**Thickness of a film with (110) faces as a handle on the minimum direct gap of ZnS (zinc blende)**

The goal is to find the thickness of a film with (110) faces at which the minimum direct gap for ZnS (zinc blende) comes to 2.34 eV, within 0.02 eV. I ran PBE calculations in GPAW 26.7.0 at several settings. Only 3.8, 5.8, 7.7 and 9.6 Å are available as settings for the runs, so intermediate values can't be checked directly.

Starting at 3.8 Å, the result is 2.80 eV. Since the first run used an extreme setting and its value was too high, the search can only move one way from there. The next run, with 7.7 Å, gave 2.41 eV. That was a step in the right direction but too small. At 9.6 Å, further on, the result is 2.33 eV. Good enough, as it's inside the tolerance, and the search ends there.